Which of the crystals of space group I-4m2 has the wanted elastic constant C13

So here's the problem: of 10 crystals of space group I-4m2, which one has an elastic constant C13 of 14.2 GPa, to within 3.0 GPa? We'll compute the elastic constant C13 one candidate at a time, with PBEsol in VASP. We can start from what earlier calculations tell us, namely the volume per atom of each candidate:

<table>
<tr><th>candidate</th><th>volume per atom (Å³)</th></tr>
<tr><td>Ga2InP3</td><td>21.8</td></tr>
<tr><td>AlGa2P2N</td><td>17.0</td></tr>
<tr><td>In2BAs2P</td><td>21.9</td></tr>
<tr><td>In3SbAs2</td><td>30.3</td></tr>
<tr><td>AlGa2N3</td><td>11.1</td></tr>
<tr><td>Y2ScInN4</td><td>13.2</td></tr>
<tr><td>In2CuSbS2</td><td>24.9</td></tr>
<tr><td>Si4GeSn</td><td>22.6</td></tr>
<tr><td>Ga2CuSbS2</td><td>21.6</td></tr>
<tr><td>Sc2GeTe4</td><td>28.0</td></tr>
</table>

Among crystals of space group I-4m2, a larger volume per atom has mostly gone with a lower elastic constant C13 in earlier results, so we can use the volume per atom as a guide.

We start with Si4GeSn, and its elastic constant C13 comes out at 52.2 GPa. Since that's too high, we look for a larger volume per atom. For Sc2GeTe4 the volume per atom is 28.0 Å³, and the result is 12.6 GPa. This is close enough to the target of 14.2 GPa, so the search can stop with this crystal.